### Density of states near the Fermi level of crystals that contain iron: screening for a target value

Task: among 12 crystals that contain iron, find one with a density of states near the Fermi level of 0.88 states/eV per atom ± 0.03 states/eV per atom. Candidates are calculated one by one with PBEsol in Quantum ESPRESSO. The calculations used structures previously relaxed with PBE. The mean atomic mass, already known, is listed for each candidate:

```
candidate,structure,mean atomic mass (u)
FeBC,P6_3mc,26.2
Fe2Ni3Pd2Ru,Pmm2,75.2
FeSb2,Pnnm,99.8
FePd,CsCl type,81.1
FePb,P2_13,131.5
LaFe2SbO6,R3,46.8
FeCoPt,I4mm,103.3
Fe2Co2Au3,I4mm,117.2
FePd,P4/mmm,81.1
FeCoNi,P2/m,57.8
FeGe,P2_13,64.2
MgFeO3,R-3,25.6
```

Earlier results for crystals that contain iron show that those with a higher mean atomic mass mostly have a higher density of states near the Fermi level. This trend, which holds for crystals that contain iron, was used to guide the choice. FeCoNi is calculated first: 0.81 states/eV per atom. This is too low, so a crystal with a higher mean atomic mass is taken next: FeGe, with 64.2 u. It gives 0.88 states/eV per atom. This result meets the target of 0.88 states/eV per atom, so the crystal sought has been found, after two runs.